## Required strain along [1-100] under uniaxial stress for a given uniaxial stress of ScInCu2O4 (P-3m1)

This memo records a search for the strain along [1-100] under uniaxial stress at which ScInCu2O4 (P-3m1) reaches a uniaxial stress of 2.79 GPa, give or take 0.30 GPa. All runs use MACE-MPA-0+D3(BJ) in MACE 0.3.16. For this check, calculations are possible at -2, -1, +1 and +2 % only, and I cannot add intermediate settings.

The first run, at -1 %, gives -1.52 GPa. The value so far is too low. Since more stretching needs more tensile stress, I moved to +1 %, which gave 1.46 GPa.

A linear estimate from the last two points puts the target near +1.9 %. I ran the closest setting, +2 %, and got 2.85 GPa. The result is within tolerance of the target, so no further runs are needed. Total: three runs.